Finding the biaxial strain in the (0001) plane that gives Cd2SeS (R3m) a chosen mean nearest-neighbour distance

We seek the biaxial strain in the (0001) plane at which Cd2SeS (R3m) has a mean nearest-neighbour distance of 2.555 Å, within 0.002 Å. The calculations use Stillinger-Weber in LAMMPS. The available settings are 0, +1, +2 and +3 %. No others can be used.

The first run is at 0 %. It gives 2.550 Å.

The value so far is too low. We know that stretching a crystal usually moves its atoms apart. The next setting is therefore +1 %. It gives 2.559 Å.

The search ends without a match. Neighbouring settings 0 % and +1 % bracket the target 2.555 Å. Both results lie outside the tolerance. Setting +1 % comes closest, with 2.559 Å. Interpolating between the two gives about +0.6 %.